### Screening of films with (110) faces for electron affinity

The task is to identify which of 12 films with (110) faces has an electron affinity of 1.20 eV, within 0.10 eV. The electron affinity is calculated for one candidate at a time with HSE06@PBE in GPAW. All crystal structures had been relaxed with r2SCAN before the present calculations were made. The candidates and their band gap, as obtained in earlier calculations, are listed in the table below.

```
candidate	crystal structure	film	band gap (eV)
KCl(110)	rock salt	13.3 Å	5.6
Si3Ge(110)	Cmcm	19.0 Å, H-capped	1.3
LiMgAs(110)	half-Heusler	8.8 Å	2.2
SrF2(110)	fluorite	8.2 Å	7.5
Cs2SnCl6(110)	Fm-3m	3.7 Å	4.5
C(110)	diamond	8.8 Å, H-capped	2.8
SnC(110)	zinc blende	10.8 Å, H-capped	2.4
GaP(110)	zinc blende	9.7 Å	1.7
SrC2(110)	I4/mmm	8.7 Å	3.0
CsKF2(110)	P4/mmm	11.4 Å	6.2
SrS(110)	rock salt	4.2 Å	3.5
NaSbO2(110)	C2/c	9.2 Å	2.8
```

Among films with (110) faces, a larger band gap has in earlier results mostly gone with a smaller electron affinity. The choice of candidates is guided accordingly.

Starting with GaP(110), the calculation yields an electron affinity of 4.11 eV. The result lies above the target, so KCl(110) is taken next because of its larger band gap of 5.6 eV. It gives 1.17 eV. This crystal matches the target of 1.20 eV within the tolerance. The search ends after two runs.